### Finding the pressure that gives AlCuF4 (P-43m) its target mean nearest-neighbour distance

This part of the work searches over pressure for AlCuF4 (P-43m) until its mean nearest-neighbour distance matches 1.7377 Å to within 0.0010 Å, using r2SCAN calculations in VASP 6.6.1. The available settings are 0, 2, 4 and 6 GPa, and nothing in between can be run.

First up is the run at 0 GPa, which gives 1.7484 Å.

So far the result is too high. Since pressure usually brings the atoms closer together, we moved to 2 GPa next, and that gave 1.7380 Å.

With that inside the tolerance, we can stop. The search used two runs altogether.